At which pressure does HfB2 (P6/mmm) have a Poisson's ratio of 0.153, to within 0.001? We address this with PET-OMAD-S calculations in UPET 0.3.1. The set of possible settings was limited to 0, 2.5, 5 and 10 GPa.

The first run, at 0 GPa, gives 0.148. Since the first setting lies at one end of the range, a result that is too low leaves only one side open. The search moves to 2.5 GPa. This run gives 0.149. The last two runs suggest, on a straight line, a setting of about 12.5 GPa. The closest available choice is 10 GPa, which gives 0.162. A linear estimate from the last two points puts the target near 4.8 GPa. We run at 5 GPa, the closest setting available. The result is 0.153. This value meets the target of 0.153 within the tolerance. The search is complete.